The goal is to find the strain along [0001] under uniaxial stress at which the band gap of Zn3CdTe4 (P3m1) comes to 0.712 eV, give or take 0.004 eV. The tool for this is PBE, run in VASP 6.6.1. The calculations could be run only at 0, +0.5, +1 and +1.5 %.

A first run at 0 % returns 0.767 eV. The first run sat at one end of the range of settings, and its result came out too high. That leaves settings on one side only. The next run, at +0.5 %, gives 0.738 eV.

A linear estimate from the last two runs puts the target near +0.95 %. We run at +1 %, the nearest setting. The result is 0.709 eV. That counts as a match for 0.712 eV. The search stops after three runs.